## Determining the biaxial strain in the (0001) plane needed for a given volume per atom of TiFe2BiO6 (R3)

Here the aim is to adjust the biaxial strain in the (0001) plane until the volume per atom of TiFe2BiO6 (R3) comes within 0.02 Å³ of 11.28 Å³. Each run is a calculation with PBEsol in VASP. Only the settings -2, -1, 0, +1 and +2 % are available for the calculations.

We begin at -2 % and obtain 11.10 Å³.

Our result is too low, and we use what is known to decide the next step. As stretching a crystal usually gives it more volume, the appropriate setting is 0 %. With it we obtain 11.27 Å³.

This lies within the tolerance, and we stop the search at this point.